The aim is a linear thermal expansion coefficient at 300 K of 36.2 ×10⁻⁶/K for LiI (rock salt), within 0.5 ×10⁻⁶/K. The pressure required is searched for with PET-OMAD-S in UPET. No settings other than 0, 1.5, 3 and 6 GPa were considered in the runs.

The first calculation, at 0 GPa, results in 37.5 ×10⁻⁶/K. Since the value at the extreme setting was already too high, the search is limited to the settings on one side. 1.5 GPa is tried next and gives 36.3 ×10⁻⁶/K. This is within the tolerance, and the search is ended.